### Elastic constant C33 of ScB2 (P6/mmm) as a function of pressure

This section searches for the pressure that gives ScB2 (P6/mmm) an elastic constant C33 of 462 GPa, with a tolerance of 5 GPa. All runs use PBEsol, as implemented in VASP 6.6.1. Calculations are available only at 0, 5, 10, 15 and 20 GPa.

A first calculation at 20 GPa gives 485 GPa. With the extreme setting already giving too high a value, only settings in one direction are left to test. Next is 10 GPa, with a result of 435 GPa.

From a linear estimate through the last two points, the target lies at about 15.4 GPa. The run at the nearest available setting, 15 GPa, gives 460 GPa. The target value 462 GPa is reached within the tolerance, which ends the search.